We search 12 crystals of two elements for one whose mean nearest-neighbour distance equals 2.383 Å within 0.010 Å. Each candidate in turn gets a calculation with PBEsol in VASP. The table below lists the mean atomic mass of each candidate, which is already known:

| candidate | structure | mean atomic mass (u) |
|---|---|---|
| FeMo7 | Im-3m | 90.9 |
| CoRu | P-6m2 | 80.0 |
| Hg2Ir | P4/mmm | 197.8 |
| Co3Ir | P4/mmm | 92.3 |
| TaRe2 | I4/mmm | 184.5 |
| CrSi2 | P6_422 | 36.1 |
| CaO | rock salt | 28.0 |
| TaMo | P4/nmm | 138.4 |
| Nb3As | Pm-3n | 88.4 |
| K3Bi | P6_3/mmc | 81.6 |
| Ti2Te3 | P-31c | 95.7 |
| In2Au3 | P-3m1 | 164.1 |

The choice follows a trend from earlier results for crystals of two elements: those with a higher mean atomic mass mostly have a larger mean nearest-neighbour distance.

1. The first candidate, TaMo, gives 2.746 Å.
2. The result lies above the target. We therefore turn to CoRu, whose mean atomic mass of 80.0 u is lower, and obtain 2.495 Å.
3. A straight line through the last two results puts the target at a mean atomic mass of about 53.9 u. Among the crystals left, CrSi2 comes nearest with 36.1 u, and it gives 2.453 Å.
4. A lower mean atomic mass should bring the value down, so we try CaO (28.0 u) and find 2.388 Å.

This crystal is therefore the one the search looks for.